**Search for the share of N replaced by C that yields a target lattice parameter a in ZrHf3N4 (I4/mmm)**

The share of N replaced by C at which the lattice parameter a of ZrHf3N4 (I4/mmm) reaches 4.576 Å, within 0.001 Å, is determined from PBE calculations performed with VASP. Calculations were restricted to 0, 6.25, 12.5 and 25 %.

The search is started at 6.25 %, where 4.555 Å is obtained. This falls short of the target, and with only one run available the direction of change is unknown. A run at 0 % gives 4.551 Å. Since the previous step increased the deviation, a run on the opposite side, at 12.5 %, is performed and gives 4.564 Å. The target is estimated at roughly 24.0 % by a straight line through the last two points. The calculation is performed at the nearest available setting, 25 %, giving 4.576 Å. With this value, the target of 4.576 Å is reached within the tolerance after four runs, and the search was stopped.